Using LDA in SIESTA, I search for the biaxial strain in the (001) plane that gives NiPdGe2 (Pmn2_1) a density of 9.228 g/cm³, with a tolerance of 0.010 g/cm³. In this workflow I am limited to the settings -4.5, -3, -1.5 and 0 %.

My first run is at 0 % and gives 9.036 g/cm³. At this point the result was too low. It is known that stretching a crystal usually lowers its density, so the next run used −3 % and gave 9.234 g/cm³. This result is close enough to the target of 9.228 g/cm³, and I end the search after two runs. Between the runs, the value would pass exactly 9.228 g/cm³ near −2.91 %.